Picking one of the crystals of two elements by its heat capacity at 300 K

The task is to find, among 11 crystals of two elements, a crystal whose heat capacity at 300 K is 25.5 J/(K·mol of atoms) to within 0.1 J/(K·mol of atoms). Each candidate is calculated in turn with PBEsol, using VASP.

The table below lists the mean nearest-neighbour distance of every candidate, taken from earlier calculations.

```
candidate	structure	mean nearest-neighbour distance (Å)
SiP2	Pa-3	2.2362
Cu2As	P4/nmm	2.4501
PtPb	NiAs type	2.7858
CuPd	CsCl type	2.5659
ScZn	CsCl type	2.8599
NbAl	I4_1/amd	2.7638
TiS	NiAs type	2.4493
HfSi2	Cmcm	2.5536
Rb2S	antifluorite	3.3249
WSi	WC type	2.5090
LiGa	Fd-3m	2.6635
```

Since earlier results for crystals of two elements show that those with a larger mean nearest-neighbour distance mostly have a higher heat capacity at 300 K, we let the mean nearest-neighbour distance guide our choice.

As a first candidate we take TiS, which gives 22.2 J/(K·mol of atoms). Because the value is below the target, we look for a larger mean nearest-neighbour distance and take PtPb (2.7858 Å). Its result is 25.4 J/(K·mol of atoms). This is the crystal we wanted, found after two runs.